### On the pressure needed for a given volume per atom in ZrTi2Pb3O9 (P4/mmm)

Calculations with SevenNet-0 in SevenNet 0.13.0 are used to find at which pressure the volume per atom of ZrTi2Pb3O9 (P4/mmm) comes to 12.9 Å³, within 0.1 Å³. Runs could be performed at 0, 1.5, 3 and 6 GPa and at no other settings.

The search begins at 3 GPa, which gives 13.2 Å³. Here the value was too high, and pressure lowers the volume per atom. The next setting chosen on that basis was 6 GPa, giving 12.9 Å³. Since this is within the tolerance of the target value, the search was complete after two runs.